Setting the mean nearest-neighbour distance of Ge5Sn3 (P3m1) by variation of strain along [1-100] under uniaxial stress

The aim is to find the strain along [1-100] under uniaxial stress that brings the mean nearest-neighbour distance of Ge5Sn3 (P3m1) to 2.587 Å, within a tolerance of 0.001 Å. The calculations are carried out with PBE in GPAW. It should be recorded that runs were possible at -1, 0, +1 and +2 % and at no other settings.

The first run, at 0 %, gave 2.593 Å. Given that stretching a crystal usually moves its atoms apart, a value that is too high indicates on which side the next setting should lie. Accordingly, -1 % was chosen and gave 2.587 Å. The target is thus met within the tolerance, and the search concludes.